### Adjusting strain along [001] under uniaxial stress to reach a given volume per atom in InP (zinc blende)

The strain along [001] under uniaxial stress that brings the volume per atom of InP (zinc blende) to 26.760 Å³ ± 0.007 Å³ is sought, using GFN1-xTB in tblite. The available settings are limited to 0, +0.8, +1.6 and +2.4 %. No other values can be run.

A first calculation at +0.8 % yields 26.706 Å³. The current value is too low, and stretching a crystal usually gives it more volume. The search therefore moves to +2.4 %. The result there is 26.811 Å³. A straight line through the last two runs reaches the target near +1.62 %. The nearest available setting, +1.6 %, gives 26.761 Å³. The target is met within the tolerance, which ends the search.